The aim is to find, among 10 crystals that contain indium, one with a longitudinal speed of sound of 3.3 km/s to within 0.1 km/s. I compute the longitudinal speed of sound for one candidate at a time using PET-MAD-S 1.6 in UPET 0.3.1.

The mean nearest-neighbour distance of each candidate is known from earlier calculations and is listed in the table below.

\begin{tabular}{lrr}
\hline
candidate & structure & mean nearest-neighbour distance (Å) \\
\hline
AlIn3Sb2P2 & Amm2 & 2.57 \\
LuGaIn2 & P4/mmm & 3.09 \\
Li2InPb & I4/mmm & 2.97 \\
AlInBi2 & P-4m2 & 2.81 \\
Sc2AlInN4 & R3m & 2.19 \\
AlIn2Sb2As & I-4m2 & 2.67 \\
Ga3In3Sb5P & Pm & 2.63 \\
GaInBSb3 & Imm2 & 2.53 \\
Al2In2Sb2AsP & Pm & 2.56 \\
Ga2In6Te6SeS & P1 & 2.92 \\
\hline
\end{tabular}

I guide the selection by a trend seen in earlier results for crystals that contain indium: a larger mean nearest-neighbour distance mostly comes with a lower longitudinal speed of sound. I start with AlIn3Sb2P2, whose longitudinal speed of sound comes out as 4.3 km/s. Since the value is too high, the next candidate should have a larger mean nearest-neighbour distance. I take AlIn2Sb2As (2.67 Å), which yields 3.9 km/s. Following a straight line through the last two results, the target should lie near a mean nearest-neighbour distance of 2.82 Å. The closest remaining candidate, AlInBi2 at 2.81 Å, gives 3.2 km/s. This crystal matches the target of 3.3 km/s within the tolerance, so it is the one I was looking for. The search took three runs.